Here is a search problem. For Al6CoCu4Ru (P2/m), at which pressure does the change in volume per atom come to -3.913 % within 0.100 %? The runs use MACE-MPA-0 in MACE 0.3.16. The available settings are limited to 1.5, 3, 4.5 and 6 GPa.

The first run, at 1.5 GPa, gives -1.090 %.

We began at one end of the range and got a value above the target. The search can only continue in one direction now. Trying 4.5 GPa gives -3.062 %.

The last two runs define a straight line that meets the target at around 5.8 GPa. At 6 GPa, the closest setting, we get -3.965 %.

The result falls within the tolerance, so the search is finished after three runs.